We look for the pressure at which Fe3Co2Cu7 (P-4m2) has a maximum atomic spin moment of 2.609 μB. A deviation of up to 0.005 μB is accepted. Each run is a PBE calculation with FLEUR MaX-R8.1. The crystal structures were relaxed beforehand with PBEsol. The list of possible settings is fixed: 0, 4, 8 and 16 GPa. Runs at other settings are not possible.

Run 1 is at 0 GPa and gives 2.640 μB. Run one sat at the edge of the available settings. The value it gave was too high. So the search can only move one way from here. Next up is 8 GPa, which gives 2.584 μB. A straight line through the last two runs reaches the target at about 4.4 GPa. The nearest available setting is 4 GPa, which gives 2.610 μB. That is within the tolerance of the target. The search ends here.